### Which pressure gives the target density for In2TeSe (R3m)

The question was at which pressure the density of In2TeSe (R3m) reached 6.32 g/cm³, within 0.06 g/cm³. I answered it with calculations using PET-OMat-S+D3(BJ) in UPET 0.3.1. The set of settings open to calculation was 0, 2, 4 and 8 GPa, and nothing else.

My first run was at 0 GPa. It gave 5.64 g/cm³.

The result so far was too low, and pressure raises the density. That pointed to 4 GPa as the next setting, which gave 6.29 g/cm³.

The result was within the tolerance, which ended the search after two runs.